# Searching among crystals that contain selenium for a given maximum zone-centre phonon frequency without LO shift

The task: find which of 10 crystals that contain selenium reaches a maximum zone-centre phonon frequency without LO shift of 204.4 cm⁻¹, within 9.0 cm⁻¹, calculating one candidate at a time with PET-OMat-S in UPET 0.3.1. The mean nearest-neighbour distance of the candidates, taken from earlier calculations, is listed below.

| candidate | mean nearest-neighbour distance (Å) |
|---|---|
| GeSn2Te2Se (P-3m1) | 3.0284 |
| Cd3SnSe4 (Cmmm) | 2.8828 |
| NiCuTeSe (R3m) | 2.5467 |
| Mg3Zn3SeS5 (P3m1) | 2.3959 |
| ScTlSe2 (R-3m) | 2.8848 |
| Hg5TeSe4 (I-4m2) | 2.7382 |
| Pb3SeS2 (I4/mmm) | 2.9950 |
| MgCuSe2 (R3m) | 2.4592 |
| Fe3SeO6 (R3) | 1.9601 |
| Zn4Cd4SeS7 (P3m1) | 2.4443 |

Among crystals that contain selenium, a larger mean nearest-neighbour distance mostly goes with lower values of maximum zone-centre phonon frequency without LO shift, according to earlier results. The search uses this.

Calculated first, MgCuSe2 gives 288.5 cm⁻¹. This is more than the target, which points toward a larger mean nearest-neighbour distance. Hg5TeSe4, with 2.7382 Å, gives 149.0 cm⁻¹. A straight line through the last two results puts the target at a mean nearest-neighbour distance of about 2.6274 Å. Of the crystals left, NiCuTeSe comes nearest (2.5467 Å), and it gives 184.5 cm⁻¹. The results so far and the rule that guided the search place the wanted mean nearest-neighbour distance between 2.4592 Å and 2.5467 Å, but no untried candidate falls in that range. The closest result, after three runs, was that of NiCuTeSe, at 184.5 cm⁻¹.